**Tuning the volume per atom of FeCo6Pt7 (C2/m) through the biaxial strain in the (001) plane**

The aim of this part of the work was to locate the biaxial strain in the (001) plane for which the volume per atom of FeCo6Pt7 (C2/m) equals 13.99 Å³ within a tolerance of 0.02 Å³. The calculations were carried out with PET-OMat-S in UPET 0.3.1. Since runs are possible only at 0, +1, +2 and +3 %, the answer is restricted to these values.

An initial calculation at 0 % yields 13.55 Å³.

It is known that stretching a crystal usually gives it more volume. As the current result was too low, this pointed to +1 % as the next setting, and the run there gave 13.70 Å³.

From a linear estimate through the previous two runs, the target should lie at about +2.9 %. The closest setting that can be used is +3 %, and it gives 14.00 Å³.

The result is thus within the tolerance, and the search concluded after three runs in total.